**Matching a wanted surface energy among films that contain aluminium**

This section looks for one among 15 films that contain aluminium with a surface energy of 1.21 J/m², within 0.06 J/m². Candidates are calculated one at a time with PET-OMat-S in UPET. For each candidate, the mean nearest-neighbour distance is already known from earlier calculations. The following table gives these values.

| candidate | crystal structure | film | mean nearest-neighbour distance (Å) |
|---|---|---|---|
| AlCo(001) | C2/m | 11.6 Å | 2.466 |
| AlGaInAs3(010) | Imm2 | 8.3 Å | 2.507 |
| Al2In3Sb3As2(100) | Imm2 | 4.4 Å | 2.611 |
| AlCu(110) | P4/mmm | 8.2 Å | 2.589 |
| AlInSbAs(11-20) | R3m | 8.8 Å | 2.570 |
| Al4CuAu(110) | Cmme | 4.4 Å | 2.554 |
| NbAlNi2(110) | Heusler | 6.3 Å | 2.517 |
| Li4AlCu2Ag(11-20) | R-3m | 8.5 Å | 2.565 |
| Al2CoPt(110) | P4/mmm | 8.5 Å | 2.489 |
| Al2CuIr(10-10) | P6_3mc | 3.6 Å | 2.446 |
| Mn2AlAu(110) | Pmmm | 4.5 Å | 2.663 |
| LiAl(110) | Fd-3m | 8.9 Å | 2.705 |
| Al3NiRhIr(110) | P4mm | 6.3 Å | 2.525 |
| Ta2AlC(11-20) | R-3m | 7.7 Å | 2.292 |
| Al2AsP(11-20) | R3m | 3.9 Å | 2.342 |

Earlier work on films that contain aluminium gives a rule. A larger mean nearest-neighbour distance mostly means a lower surface energy. The search follows this rule.

The first calculation is for Al2In3Sb3As2(100). Its surface energy is 0.37 J/m². This is too low. So the next candidate should have a smaller mean nearest-neighbour distance. It is AlCo(001), with a mean nearest-neighbour distance of 2.466 Å. It gives 1.86 J/m². A linear estimate from the last two results places the target near a mean nearest-neighbour distance of 2.529 Å. The closest remaining candidate is Al3NiRhIr(110) (2.525 Å). It gives 1.67 J/m². Since this is too high, AlCu(110) is chosen next. Its mean nearest-neighbour distance, 2.589 Å, is larger. It gives 1.22 J/m². This is the crystal that was looked for. The search ends here.